This section identifies which of 9 crystals of space group Cm reaches a Debye temperature of 341 K to within 20 K. Each candidate is calculated in turn with PET-OMAD-S+D3(BJ) in UPET.

For each candidate, the mean nearest-neighbour distance from earlier calculations is given below.

```json
[
  {"candidate": "Zn6Se5S", "mean nearest-neighbour distance (Å)": 2.373},
  {"candidate": "Ga2In2SbAsP2", "mean nearest-neighbour distance (Å)": 2.446},
  {"candidate": "ScAlIn2N4", "mean nearest-neighbour distance (Å)": 1.992},
  {"candidate": "AlGaInP3", "mean nearest-neighbour distance (Å)": 2.366},
  {"candidate": "Ge3C5", "mean nearest-neighbour distance (Å)": 1.763},
  {"candidate": "Al3Ga2InAs3P3", "mean nearest-neighbour distance (Å)": 2.378},
  {"candidate": "Sc2AlGaInN5", "mean nearest-neighbour distance (Å)": 2.089},
  {"candidate": "Al4SbAsP2", "mean nearest-neighbour distance (Å)": 2.395},
  {"candidate": "AlGa5N6", "mean nearest-neighbour distance (Å)": 1.917}
]
```

For crystals of space group Cm, earlier results indicate that the Debye temperature is mostly lower where the mean nearest-neighbour distance is larger. This trend guides the search.

1. As the first candidate, Ga2In2SbAsP2 has a Debye temperature of 260 K.
2. This is below the target, so a crystal with a smaller mean nearest-neighbour distance is next: AlGaInP3, with 2.366 Å. It gives 366 K.
3. Linear estimation from the last two results points to a mean nearest-neighbour distance of about 2.385 Å. We take Al3Ga2InAs3P3, whose mean nearest-neighbour distance of 2.378 Å is the closest available, and obtain 352 K.

The search is thus complete after three runs, with this crystal as the result.